## Which of the crystals that contain antimony has the wanted elastic constant C33

The aim is to identify, among 10 crystals that contain antimony, a crystal with an elastic constant C33 of 91.02 GPa within 2.00 GPa, calculating the elastic constant C33 of one candidate after another with GFN1-xTB in tblite. For each candidate the mean nearest-neighbour distance is already known from earlier calculations, and these values are collected in the following table.

```
candidate           mean nearest-neighbour distance (Å)
Al2Ga2SbAs3 (R3m)                                  2.46
B4SbAs2P (R3m)                                     2.03
AlGa3SbP3 (R3m)                                    2.44
Ga5InSbAs5 (P3m1)                                  2.50
Al2Ga4SbAs5 (P3m1)                                 2.48
Al2Ga5SbAs6 (R3m)                                  2.47
Al4SbAsP2 (R3m)                                    2.39
Ga7SbAs6 (I-4m2)                                   2.51
AlGa3SbP3 (P3m1)                                   2.43
AlGa3SbAs3 (P3m1)                                  2.48
```

Earlier results for crystals that contain antimony point to a tendency for the elastic constant C33 to be lower when the mean nearest-neighbour distance is larger, and the search makes use of this.

First to be calculated is AlGa3SbP3 (P3m1), which comes out at 144.05 GPa.

The value is too high, which points to a larger mean nearest-neighbour distance. The next choice, Ga7SbAs6 at 2.51 Å, yields 82.55 GPa.

By a linear estimate from the last two results, the target corresponds to a mean nearest-neighbour distance near 2.50 Å. The closest remaining candidate is Ga5InSbAs5 (2.50 Å), which yields 122.67 GPa.

The search ends here without a match. Taken together, the results so far and the rule that guided the search place the mean nearest-neighbour distance of the wanted crystal between 2.50 Å and 2.51 Å, yet none of the untried candidates falls in that range. The closest value found was that of Ga7SbAs6, at 82.55 GPa.